To find a minimum direct gap of 3.7 eV within 0.1 eV among 15 crystals of space group R3m, we calculated the candidates one at a time with PBEsol in VASP.

The table below gives the known mean atomic mass of each candidate.

```json
[
  {"candidate": "Zn3Ga2O6", "mean atomic mass (u)": 39},
  {"candidate": "GeC", "mean atomic mass (u)": 42},
  {"candidate": "Al8C4S3O", "mean atomic mass (u)": 24},
  {"candidate": "NaInPI", "mean atomic mass (u)": 74},
  {"candidate": "Zn5Te2Se2S", "mean atomic mass (u)": 77},
  {"candidate": "Cs3RbLi2In2I12", "mean atomic mass (u)": 113},
  {"candidate": "Al5Ga2N7", "mean atomic mass (u)": 27},
  {"candidate": "KPCO", "mean atomic mass (u)": 25},
  {"candidate": "RbBrO3", "mean atomic mass (u)": 43},
  {"candidate": "Mg4Se3O", "mean atomic mass (u)": 44},
  {"candidate": "Cs2GeI3Cl3", "mean atomic mass (u)": 92},
  {"candidate": "B5Sb2P3", "mean atomic mass (u)": 39},
  {"candidate": "InAgS2", "mean atomic mass (u)": 72},
  {"candidate": "Mg2ZnCd4Se7", "mean atomic mass (u)": 80},
  {"candidate": "AlB4N5", "mean atomic mass (u)": 14}
]
```

For crystals of space group R3m, earlier results point to a rule: a higher mean atomic mass usually means a smaller minimum direct gap. That guides the choice of candidates.

The search begins with Cs2GeI3Cl3, at 0.2 eV.

Since that is too low, we pick AlB4N5, whose mean atomic mass is lower at 14 u. Its result is 3.7 eV.

That matches the target of 3.7 eV, so the search ends here.